**The substitution energy across gold-doped crystals: locating a target value**

Sequential PBEsol calculations in the unnamed plane-wave code are used to identify, among 12 gold-doped crystals, a crystal with a substitution energy of 3.26 eV within 0.10 eV.

The distance to the site's neighbours of the candidates, known from previous calculations, is listed below.

```json
[
  {"candidate": "ZnCdO2", "crystal structure": "R-3m", "defect": "Au-doped, cell of 28 atoms", "mean distance to neighbours (Å)": 2.367},
  {"candidate": "ZnCd3Te2S2", "crystal structure": "Cmm2", "defect": "Au-doped, cell of 32 atoms", "mean distance to neighbours (Å)": 2.593},
  {"candidate": "PtI2", "crystal structure": "P-1", "defect": "Au-doped, cell of 36 atoms", "mean distance to neighbours (Å)": 2.756},
  {"candidate": "ZnCdSi2As4", "crystal structure": "I-4", "defect": "Au-doped, cell of 64 atoms", "mean distance to neighbours (Å)": 2.513},
  {"candidate": "CdS", "crystal structure": "R3m", "defect": "Au-doped, −0.75% biaxial strain in the (111) plane, cell of 32 atoms", "mean distance to neighbours (Å)": 2.451},
  {"candidate": "Ta2O5", "crystal structure": "C2/c", "defect": "Au-doped, cell of 42 atoms", "mean distance to neighbours (Å)": 1.990},
  {"candidate": "ZnS", "crystal structure": "R3m", "defect": "Au-doped, cell of 30 atoms", "mean distance to neighbours (Å)": 2.427},
  {"candidate": "WSi2", "crystal structure": "I4/mmm", "defect": "Au-doped, cell of 27 atoms", "mean distance to neighbours (Å)": 2.661},
  {"candidate": "CaNi4O8", "crystal structure": "R-3m", "defect": "Au-doped, cell of 26 atoms", "mean distance to neighbours (Å)": 1.995},
  {"candidate": "MnFeNi5Pt", "crystal structure": "Immm", "defect": "Au-doped, cell of 32 atoms", "mean distance to neighbours (Å)": 2.550},
  {"candidate": "CdP2", "crystal structure": "Pna2_1", "defect": "Au-doped, cell of 24 atoms", "mean distance to neighbours (Å)": 2.440},
  {"candidate": "Ni9Sn2Sb", "crystal structure": "P4/mmm", "defect": "Au-doped, cell of 48 atoms", "mean distance to neighbours (Å)": 2.679}
]
```

Among gold-doped crystals, previous calculations indicate that those with a larger distance to the site's neighbours mostly have a lower substitution energy, which is used to select the next candidate.

1. Starting with Au-doped PtI2, the substitution energy is 0.46 eV.
2. The last value lies below the target. Moving to a smaller distance to the site's neighbours, Au-doped ZnCdSi2As4 (2.513 Å) is calculated, and 1.08 eV is obtained.
3. The result is too low. Next is a crystal with a smaller distance to the site's neighbours: Au-doped ZnCdO2, with 2.367 Å. It gives 3.27 eV.

With this result, the crystal matching the target of 3.26 eV is found.